**Searching crystals of space group Pmm2 for a target density**

The task is to find, among 11 crystals of space group Pmm2, a crystal with a density of 6.430 g/cm³, to within 0.200 g/cm³, calculating one candidate at a time with PBEsol in GPAW. To guide the choice, this is the mean atomic mass of every candidate, already known:

```
candidate    mean atomic mass (u)
Ta2ReMoP4                    96.0
MnCoNiPd                     69.7
ZrHf2SnO8                    57.9
ZnCd3Cu4Ag4                  90.7
Sr2ZrTiO6                    41.0
ZrMoSnC                      79.5
TiCu6W                       76.6
Ge7Pb                        89.5
Ti2PdPt                      99.3
AlIn7As8                     89.4
Ba2VFeO6                     47.7
```

What guides the choice is a trend in earlier results for crystals of space group Pmm2: where the mean atomic mass is higher, the density is mostly higher too.

Beginning with ZrMoSnC, we get a density of 7.085 g/cm³. We're above the target, so we pick TiCu6W, whose mean atomic mass of 76.6 u is lower. That gives 10.185 g/cm³. Contrary to the rule of thumb, TiCu6W ends up further from the target. Clearly more than the mean atomic mass matters, but the search continues. We're above the target, so we pick Sr2ZrTiO6, whose mean atomic mass of 41.0 u is lower. That gives 5.204 g/cm³. Following a straight line through the last two results lands at a mean atomic mass near 49.8 u. Ba2VFeO6, at 47.7 u, is the nearest remaining match, and it gives 6.376 g/cm³. That settles it: this crystal is the one we were looking for.